## Setting the transverse strain of Zr6Al16Co7 (Fm-3m) by variation of strain along [001] under uniaxial stress

Calculations with PET-MAD-S 1.6, performed in UPET, were used to establish at which strain along [001] under uniaxial stress the transverse strain of Zr6Al16Co7 (Fm-3m) came to 0.16 % within a tolerance of 0.03 %. No settings other than -1, -0.5, +0.5 and +1 % could be used for the runs.

The first run, at -1 %, gave 0.30 %. The current value was too high, and because a crystal that is stretched in one direction usually shrinks across it, the search turned to the side this implied. At +0.5 % the result was -0.15 %. The last two results, joined by a straight line, pointed to roughly -0.53 %. Since -0.5 % was the nearest available setting, the run was made there, giving 0.14 %. As this was within the tolerance, the search stopped at that point.